Among 9 crystals of space group I-4, we search for one with a minimum direct gap of 2.032 eV within 0.100 eV. Candidates are computed one by one using LDA in Quantum ESPRESSO. Before the present calculations, each structure was relaxed with PBEsol.

The mean atomic mass of each candidate is already known and listed below.

```
candidate,mean atomic mass (u)
ZnAg2SiS4,54.68
AlGaCu2Se4,67.46
Li2SnPbTe4,106.27
BeSO4,17.51
BeTeO4,33.43
ZnCu2SiS4,43.60
AlGaIn2N4,47.80
BeSeO4,25.33
Al2GaInN4,36.82
```

Within crystals of space group I-4, previous results link a higher mean atomic mass mostly to a smaller minimum direct gap. The next candidate is chosen with this in mind.

For AlGaCu2Se4, the first candidate, the calculated minimum direct gap is 0.408 eV. A lower mean atomic mass is needed, and AlGaIn2N4 (47.80 u) is calculated next, returning 0.958 eV. Since the value is too low, BeTeO4 is tried next, having a lower mean atomic mass of 33.43 u. It yields 2.926 eV. Linear estimation from the latest pair suggests a mean atomic mass near 39.96 u, so Al2GaInN4 (36.82 u) is next, yielding 2.070 eV. This crystal is the one sought, and the search ends after four runs.